Finding the biaxial strain in the (11-20) plane that gives Zn3SeS2 (P3m1) a chosen minimum direct gap

The biaxial strain in the (11-20) plane is varied until the minimum direct gap of Zn3SeS2 (P3m1) comes to 2.617 eV, within 0.008 eV. The runs use GLLB-SC in GPAW. The structures were relaxed with a different method, PBE, before these calculations. The available settings are -2.4, -1.2, 0, +1.2 and +2.4 %, and no others can be run.

A first run at 0 % gives 2.560 eV.

Too low so far. To learn the direction, a second run is made at -1.2 %, giving 2.591 eV.

A straight line through the last two points crosses the target at about -2.2 %. Of the available settings, -2.4 % is nearest. It gives 2.611 eV.

That meets the target within the tolerance, so the search finishes with three runs.

The following table gives each run in sequence, from first to last.

```
strain (%)  minimum direct gap (eV)
0                             2.560
-1.2                          2.591
-2.4                          2.611
```